### Finding a target elastic constant C12 among crystals that contain calcium

This part of the data set asks which of 16 crystals that contain calcium has an elastic constant C12 of 63.2 GPa, within 3.0 GPa. The elastic constant C12 is calculated for one candidate at a time with r2SCAN in the unnamed code. Previous calculations provide the formation energy of each candidate. They are summarised in the table below.

| candidate | formation energy (eV/atom) |
|---|---|
| CaHf2PbO6 (P4/mmm) | -3.0993 |
| CaSn2PbO6 (P4/mmm) | -1.9384 |
| CaTiO3 (cubic perovskite) | -3.3847 |
| CaWO4 (I4_1/amd) | -2.8215 |
| Ca3SnO (Pm-3m) | -1.8073 |
| BaCa3Sb2O (I4mm) | -1.8700 |
| Ca2MgTeO6 (Fm-3m) | -2.4571 |
| CaMgHf2P4 (P4/mmm) | -1.1061 |
| CaCoNiSn2 (I-4m2) | -0.2585 |
| SrCaO2 (P4/mmm) | -3.0452 |
| BaCaTi2O6 (Fm-3m) | -3.3744 |
| Ca2ScBiO6 (R-3) | -2.6510 |
| CaCdGeP2 (P6_3mc) | -0.5206 |
| CaSn3Se4 (Pm-3m) | -0.8907 |
| Ca2ZrTiO6 (P4/mmm) | -3.3700 |
| Ca3MgO4 (P4/mmm) | -3.0676 |

Among crystals that contain calcium, earlier results suggest that the elastic constant C12 mostly falls as the formation energy rises. The search uses this to choose the next candidate.

1. The search begins with CaCdGeP2, which gives 32.8 GPa.
2. Too low, so the next choice is CaMgHf2P4, whose formation energy is lower (-1.1061 eV/atom). The result is 35.2 GPa.
3. To bring the result up, the search picks a crystal with a lower formation energy: BaCa3Sb2O (-1.8700 eV/atom). It gives 29.1 GPa.
4. Against the rule of thumb, the result moved away from the target with BaCa3Sb2O. The formation energy does not account for everything, so the search goes on. To bring the result up, the search picks a crystal with a lower formation energy: CaWO4 (-2.8215 eV/atom). It gives 35.1 GPa.
5. That is below the target. The next candidate therefore has a lower formation energy: CaTiO3, at -3.3847 eV/atom, which gives 105.9 GPa.
6. Drawing a straight line through the last two points gives a formation energy of roughly -3.0450 eV/atom for the target, and the nearest remaining candidate, SrCaO2 (-3.0452 eV/atom), yields 64.2 GPa.

With this result the search is complete. It took six runs in total.